### Screening tin vacancies by their defect formation energy

The task is to find, among 11 tin vacancies, a crystal with a defect formation energy of 10.46 eV, give or take 0.40 eV. Calculations with r2SCAN, carried out in VASP 6.6.1, are made for one candidate after another.

From earlier calculations, we know the outward shift of the neighbours of each candidate. The values are collected in the table below.

```
candidate   crystal structure                                       defect  mean outward shift of neighbours (Å)
Si7Sn                   P-43m                 Sn vacancy, cell of 63 atoms                                −0.270
Cu2ZnSnS4                 I-4                 Sn vacancy, cell of 31 atoms                                −0.063
Zr6AlSn                  Pm-3                 Sn vacancy, cell of 31 atoms                                −0.009
SnSiO4                     Pc                 Sn vacancy, cell of 23 atoms                                 0.144
Si2GeSnC2               I-4m2                 Sn vacancy, cell of 29 atoms                                 0.161
TiSn3SeS7                  Cm   Sn vacancy (next to 6 S), cell of 23 atoms                                −0.163
SnO2                 I4_1/amd                 Sn vacancy, cell of 29 atoms                                 0.203
ZnSnO3                    R32                 Sn vacancy, cell of 39 atoms                                 0.170
GeSn2Te2Se               P3m1  Sn vacancy (next to 6 Te), cell of 23 atoms                                −0.036
SnSb                rock salt                 Sn vacancy, cell of 31 atoms                                 0.032
Ge2Sn5C3                 P3m1   Sn vacancy (site 5 of 5), cell of 29 atoms                                −0.126
```

Earlier results for tin vacancies show that those with a larger outward shift of the neighbours mostly have a higher defect formation energy as well. This trend guides the choice of which candidate to try next. For the first candidate, the Sn vacancy in Cu2ZnSnS4, the defect formation energy is found to be 3.41 eV. Being below the target, the result points toward a larger outward shift of the neighbours, so we calculate the Sn vacancy in ZnSnO3 (0.170 Å) and find 10.58 eV. Because this result meets the target of 10.46 eV within the tolerance, this crystal is the one the search was after.